Among 9 crystals that contain tin, I searched for one whose shear modulus equals 48 GPa to within 2 GPa, using SevenNet-l3i5 calculations in SevenNet 0.13.0, one candidate at a time.

Earlier calculations provide the formation energy for each candidate, as listed in the following table.

| candidate | structure | formation energy (eV/atom) |
|---|---|---|
| SiGe2Sn3N8 | Pm | 0.039 |
| TiSnPb2O6 | Fm-3m | -1.826 |
| SiSn | P3m1 | 0.170 |
| Ge9Sn2C | Cm | 0.203 |
| ZnCdSnO4 | Pmma | -1.415 |
| Si8Ge3Sn | P3m1 | 0.065 |
| CaHf2SnO6 | P4/mmm | -2.840 |
| CdAuSn2 | P-6m2 | -0.067 |
| Pd2Pt2GeSn | Pmmm | -0.411 |

To choose among the candidates, I relied on earlier results for crystals that contain tin: in these, the shear modulus is mostly lower where the formation energy is higher.

The shear modulus of TiSnPb2O6, the first candidate, is 67 GPa. To bring the result down, I turned to ZnCdSnO4, which has a higher formation energy of -1.415 eV/atom. Its result is 47 GPa. The search therefore ends here, with this crystal as the one sought.